## Tuning the maximum zone-centre phonon frequency without LO shift of TiTaRu2 (P4/mmm) by strain along [001] under uniaxial stress

Search for the strain along [001] under uniaxial stress that brings the maximum zone-centre phonon frequency without LO shift of TiTaRu2 (P4/mmm) to 268.19 cm⁻¹, within 0.20 cm⁻¹, using PBE calculations in GPAW 26.7.0. We are restricted to -1, 0, +1 and +2 %. Any other setting cannot be run.

First run at 0 %: 264.24 cm⁻¹. Result below target, direction not yet known. A further run at −1 % gives 257.67 cm⁻¹. A straight line through the last two runs reaches the target at about +0.6 %. Nearest available setting is +1 %, which gives 268.29 cm⁻¹. That meets the target of 268.19 cm⁻¹ within tolerance. No further runs needed.